This search covers 9 sheets that contain aluminium. The target is an ionisation energy of 7.4 eV, within 0.1 eV. We run LDA in CP2K for one candidate at a time. Earlier calculations give the band gap of each candidate. The table lists them.

```
candidate          form  band gap (eV)
MgAl2H8        3 layers           4.09
AlBN2      single layer           4.09
AlB3N4     single layer           4.45
ScAlCl6    single layer           3.78
AlTe       single layer           1.52
AlSe           3 layers           1.26
AlN        single layer           3.43
Al3Se2S    single layer           1.98
Al3BN4     single layer           3.42
```

Among sheets that contain aluminium, the ionisation energy is mostly higher where the band gap is larger. This is known from earlier results. We choose candidates with it in mind.

First we calculate AlSe. Its ionisation energy is 4.9 eV.

The value is below the target. So the next crystal should have a larger band gap. MgAl2H8 has 4.09 eV, and it gives 7.4 eV.

The search ends here, after two runs. This is the crystal we looked for.